# Selecting among antimony-doped crystals by substitution energy

The task is to find a crystal with a substitution energy of 1.675 eV, within 0.200 eV, among 14 antimony-doped crystals. Each candidate is calculated separately with MACE-MPA-0 in MACE. Previous calculations supply the distance to the site's neighbours for all candidates. They are listed below.

| candidate | crystal structure | defect | mean distance to neighbours (Å) |
|---|---|---|---|
| Pb6Te2SeS3 | P2/m | Sb-doped, cell of 24 atoms | 2.94 |
| ZrO2 | P2_1/c | Sb-doped, cell of 48 atoms | 2.16 |
| Si5GeN8 | I-4 | Sb-doped, cell of 28 atoms | 2.04 |
| SiGeO4 | Cmmm | Sb-doped, cell of 24 atoms | 2.00 |
| Ga2TeSe2 | I4_1md | Sb-doped, cell of 30 atoms | 2.68 |
| LiScS2 | R-3m | Sb-doped, cell of 28 atoms | 2.78 |
| Cd5Te4Se | Cm | Sb-doped, cell of 30 atoms | 2.80 |
| Al6Ge5 | R-3c | Sb-doped, cell of 66 atoms | 2.84 |
| CuAuSnBi | P3m1 | Sb-doped, cell of 36 atoms | 2.88 |
| Sn4Se7S | – | Sb-doped, sheet, cell of 36 atoms | 2.93 |
| Si2Ge3Sn5 | R3m | Sb-doped, cell of 30 atoms | 2.83 |
| Zn4BeTe4Se | R3m | Sb-doped, cell of 30 atoms | 3.01 |
| Ca4GeN4 | P2_1/c | Sb-doped, cell of 36 atoms | 2.03 |
| SiSn | P3m1 | Sb-doped, cell of 24 atoms | 2.70 |

Among antimony-doped crystals, a larger distance to the site's neighbours has in earlier results mostly gone together with a lower substitution energy. The search draws on this tendency.

Starting with Sb-doped Sn4Se7S, we obtain 1.357 eV. Too low a result points to a crystal with a smaller distance to the site's neighbours. The choice is Sb-doped CuAuSnBi, with 2.88 Å. It yields 0.100 eV. With Sb-doped CuAuSnBi, the search moves away from the target. The distance to the site's neighbours clearly does not account for everything. We proceed nonetheless. The next candidate, Sb-doped Ga2TeSe2, has a smaller distance to the site's neighbours of 2.68 Å, since the last result was too low. It gives 1.617 eV. The result falls within the tolerance around the target. This crystal is therefore the one looked for, found after three runs.